We want to find the biaxial strain in its plane at which GaS (single layer) has a minimum direct gap of 2.07 eV, give or take 0.04 eV. To do so, we run calculations with PBE in Quantum ESPRESSO. It helps to keep in mind that the calculations cover just -1.2, 0, +1.2 and +2.4 %, and nothing beyond these settings.

We begin at 0 %, which gives 2.33 eV.
The value is above the target, but from one run we cannot yet tell which way the setting should change. A second run at +2.4 % gives 1.79 eV.
A linear estimate from the last two runs puts the target near +1.2 %. The nearest setting we can use is +1.2 %, and it yields 2.06 eV.
That result lies within the tolerance, and the search ends here, after three runs.